For C (R-3m), where does the density hit 2.455 g/cm³, to within 0.010 g/cm³, as we vary the biaxial strain in the (0001) plane? We find out with GFN1-xTB in tblite. What we have to work with is a fixed set of settings, namely -4.5, -3, -1.5 and 0 %.

The first run is at 0 %, and it comes out at 2.318 g/cm³. The value so far is too low, and since stretching a crystal usually lowers its density, the next setting to try is −3 %, which gives 2.451 g/cm³. That result is within the tolerance, and the search ends.